**A worked example: setting the band gap of ScAlO3 (C2/m) through the biaxial strain in the (001) plane**

This section shows how the biaxial strain in the (001) plane needed for a band gap of 3.995 eV in ScAlO3 (C2/m) can be found by calculation. We accept a deviation of 0.010 eV and use LDA in CP2K 2026.2. The crystal structures used here had previously been relaxed with PBEsol. The available settings are limited to 0, +1.5, +3 and +4.5 %, and the answer must be sought among these.

The first run, at +4.5 %, gives 3.812 eV.
With the first run at an end of the range and its result too low, the remaining candidates lie on one side. +1.5 % is run next and gives 3.998 eV.
Since this value is close enough to the target of 3.995 eV, the search is complete. It took two runs.